This section finds the strain along [010] under uniaxial stress that gives ZrS3 (P2_1/m) a minimum direct gap of 2.123 eV, within 0.010 eV. All runs used HSE06+D3(BJ) as implemented in the unnamed plane-wave code. Only -3, -1.5, 0, +1.5 and +3 % are available as settings for the runs.

The first run, at 0 %, gives 2.025 eV. The value is too low, and one run does not show which way to go. A run at -1.5 % gives 1.884 eV.

The linear estimate is +1.0 %. The nearest setting we can use is +1.5 %. It gives 2.098 eV. The value moved toward the target but did not reach it. The next run, at +3 %, gives 2.161 eV. The target of 2.123 eV lies between the results for +1.5 % and +3 %. These settings are neighbours. Neither result is within the tolerance, so the search ends without a match. The closest result, 2.098 eV, came from +1.5 %. Interpolating linearly between the two gives about +2.1 %.